## Films that contain tin: search by ionisation energy

This page follows a search among 12 films that contain tin for an ionisation energy of 4.3 eV, within 0.1 eV. Each candidate gets its own PBEsol calculation in GPAW.

Previous calculations supply the band gap for all candidates. We list them here.

```
candidate	crystal structure	film	band gap (eV)
Mg2SnS3(010)	Immm	11.0 Å	1.7
Al2CdSnSb4(010)	Cm	4.5 Å	0.9
Cd2SiSnP4(100)	I-4	5.8 Å	1.0
BaAg2SnSe4(010)	I222	3.7 Å	1.8
YAuSn(110)	half-Heusler	4.7 Å	0.4
CsRbSnF6(11-20)	P3m1	9.3 Å	5.1
Si3Sn(100)	Pmn2_1	4.0 Å, H-capped	1.9
MgSnO3(001)	C2/m	18.1 Å	2.0
Si5Sn(010)	Imm2	11.9 Å, H-capped	0.5
MgZn2SnO4(010)	–	11 Å, Sn at the surface	2.0
SnPb2Se3(11-20)	P-3m1	4.3 Å	1.2
Sn2PbSe3(11-20)	P-3m1	4.2 Å	1.2
```

Among films that contain tin, a larger band gap mostly goes with a higher ionisation energy, according to earlier results. This guides which candidate we try. First comes MgZn2SnO4(010), with a result of 5.5 eV. Since the value is too high, we try Al2CdSnSb4(010), which has a smaller band gap (0.9 eV). It gives 5.0 eV. We need a lower result, so we take YAuSn(110), with a smaller band gap of 0.4 eV. The calculation gives 3.9 eV. Fitting a straight line to the last two results gives about 0.6 eV for the band gap. The closest candidate left is Si5Sn(010) (0.5 eV), which yields 4.3 eV. This crystal matches the target of 4.3 eV, and the search ends.